Which biaxial strain in the (110) plane gives KNaTa2O6 (P4/mmm) an in-plane stress of 4.4 GPa, within 0.9 GPa, is determined here by calculations with PBE in VASP. Runs could be performed at -2.4, -1.2, +1.2 and +2.4 % and at no other settings.

At -2.4 %, the first run yields -10.0 GPa. Here the value was too low, and more stretching needs more tensile stress. The next setting chosen on that basis was -1.2 %, giving -4.8 GPa. On a straight line through the two latest results, the target falls at about +0.9 %, and the run at +1.2 %, the nearest available setting, gives 4.3 GPa. At +1.2 %, with 4.3 GPa, the target of 4.4 GPa is met.